At which biaxial strain in the (0001) plane does the isotopically pure lattice thermal conductivity at 300 K of CaMg2Sb2 (P-3m1) reach 4.39 W/(m K), within 0.06 W/(m K)? We answer this with PBEsol calculations in VASP. Calculations can be done at 0, +1, +2 and +3 % only.

The first run, at 0 %, gives 5.10 W/(m K). The first run was at an end of the available range, and the result came out too high. This leaves settings on one side only. The next choice is +2 %, which gives 4.36 W/(m K). The result meets the target of 4.39 W/(m K) within the tolerance. The search ends after two runs. For exactly 4.39 W/(m K), interpolation between runs gives a setting of about +1.92 %.